At what thickness of a film with (10-10) faces does the band gap of CdTe (wurtzite) come to 2.40 eV, within 0.05 eV? Calculations with GLLB-SC in GPAW 26.7.0 answer this. The calculations use structures relaxed earlier with PBE. Results are available solely for 4, 8.1, 12.1 and 16.1 Å.

The first run, at 12.1 Å, gives 2.12 eV.

This is too low, and the direction is not yet known, so a second run is made at 8.1 Å, giving 2.38 eV.

This meets the target within the tolerance and concludes the search.